The task is to find out at which biaxial strain in the (10-10) plane the strain normal to the plane of La2O3 (P-3m1) equals -2.7 %, within 0.3 %, using calculations with PET-MAD-S 1.6 in UPET. One practical point before we go on: calculations can be done only at -2.4, -1.2, +1.2 and +2.4 %.

For a start, we try +1.2 %, which gives -1.4 %.

The value so far is too high. Since a crystal that is stretched in a plane usually gets thinner across it, the next run uses +2.4 %, and it gives -2.6 %. That is close enough to the target of -2.7 %, so the search stops here after two runs.